The target is a pressure of -1.0 GPa for ZnSe (zinc blende), within 0.1 GPa. To find the volume per atom that gives it, runs with revPBE+D4 in VASP 6.6.1 were made. Only the following settings are available for the runs: 22.02, 22.469, 22.757 and 22.918 Å³.

Starting at 22.02 Å³, the calculation yields 1.6 GPa. It is known that a smaller volume means a higher pressure. As the current value is too high, the next setting is 22.469 Å³, and it gives 0.3 GPa. Drawing a straight line through the last two results puts the target near 22.92 Å³, so the next run is at 22.918 Å³. It gives -1.0 GPa. With this, the search is complete after three runs.